We want to find the strain along [11-20] under uniaxial stress at which Ge2Sb2Te5 (P-3m1) has a uniaxial stress of 0.62 GPa, give or take 0.10 GPa. To find it, we run rev-vdW-DF2 calculations in VASP. The available settings are limited to -2, -1, +1 and +2 %.

At -1 %, the first calculation yields -0.65 GPa. Our current value is too low, and more stretching needs more tensile stress. The search therefore moves to +1 %, which gives 0.62 GPa. This lies within the tolerance around the target of 0.62 GPa, and the search stops after two runs.